The task is to find the thickness of a film with (10-10) faces that gives CdTe (wurtzite) a minimum direct gap of 1.53 eV, to within 0.03 eV. The minimum direct gap is calculated with RPBE+D3 in VASP. A separate relaxation with PBEsol supplied the crystal structures. Calculations can be run only at the settings 4, 7.9, 11.9 and 15.9 Å.

A first calculation at 4 Å gives 1.84 eV. The opening run sat at one end of the range of settings. Its value is too high. This leaves only the settings on one side. The search continues with 11.9 Å, which yields 1.39 eV. Since the target falls between the values at 4 Å and 11.9 Å, we try 7.9 Å. The result is 1.52 eV. This value is close enough to the target of 1.53 eV. No further run is needed.